# Hg4Te2SeS (P3m1): finding the strain along [0001] under uniaxial stress that gives a chosen volume per atom

The question is which strain along [0001] under uniaxial stress gives Hg4Te2SeS (P3m1) a volume per atom of 33.116 Å³, to within 0.020 Å³. I answered it with PBE calculations in Quantum ESPRESSO. Runs are only available at 0, +0.8, +1.6 and +2.4 %.

Starting at 0 %: 32.899 Å³.

Stretching a crystal usually gives it more volume. With the current value too low, that points to +1.6 %, and the run there gives 33.108 Å³.

That is close enough, so the search stops after two runs.